Using VASP with r2SCAN, I looked for the thickness of a film with (001) faces at which the mean nearest-neighbour distance of MgZn2 (C2/c) came to 2.7389 Å, allowing a deviation of 0.0007 Å. The set of settings open to calculation was 4.8, 7.2, 9.7 and 12.1 Å, and nothing else.

At 12.1 Å, the first result was 2.7254 Å. The result from the first run, made at an end setting, was too low. Because no setting existed past that end, the search could only continue in one direction, and 9.7 Å gave 2.7309 Å. The result had moved toward the target without reaching it, so I pushed on to 7.2 Å and got 2.7323 Å. That moved in the right direction but fell short, so I went further, to 4.8 Å, which gave 2.7386 Å. The result was within the tolerance, which ended the search after four runs.

For reference, these were all the runs, in the order they were done:

| thickness (Å) | mean nearest-neighbour distance (Å) |
|---|---|
| 12.1 | 2.7254 |
| 9.7 | 2.7309 |
| 7.2 | 2.7323 |
| 4.8 | 2.7386 |